For WSi2 (I4/mmm), the thickness of a film with (001) faces is sought at which the density of states near the Fermi level equals 0.577 states/eV per atom to within 0.030 states/eV per atom. The calculations employ PW91 and were run in VASP 6.6.1. The geometries were not relaxed in the present calculations. They had been relaxed earlier with PBEsol. Only the settings 3.9, 7.8, 11.7 and 15.7 Å are open to calculation in the present work.

The initial run was made at 15.7 Å and produced 0.354 states/eV per atom. The starting setting was the most extreme one available. Its value fell short of the target. Settings on the far side do not exist, so the search moved the other way. With 11.7 Å, the value is 0.500 states/eV per atom. The direction of the last step was correct, but its size was not sufficient. Proceeding further to 7.8 Å gave 0.571 states/eV per atom. This value agrees with the target of 0.577 states/eV per atom within the tolerance, and the search ends here.

All of the runs discussed in this section are collected below in chronological order.

\begin{tabular}{lr}
\hline
thickness (Å) & DOS within 0.2 eV of the Fermi level (states/eV per atom) \\
\hline
15.7 & 0.354 \\
11.7 & 0.500 \\
7.8 & 0.571 \\
\hline
\end{tabular}